# LiC (Immm): the effective hole mass as a function of the biaxial strain in the (001) plane

At which biaxial strain in the (001) plane does the effective hole mass of LiC (Immm) reach 1.845 mₑ, within 0.006 mₑ? Calculations with PBE in SIESTA are used to find out. No setting other than -2, -1, 0, +1 and +2 % is available for a run.

Starting at +2 %, the calculation returns 1.892 mₑ. A value too high at the extreme setting leaves settings on one side only. Of these, 0 % comes next. Its result is 1.843 mₑ.

This meets the tolerance. The search is complete. Interpolation between the runs gives about +0.08 % for a value of exactly 1.845 mₑ.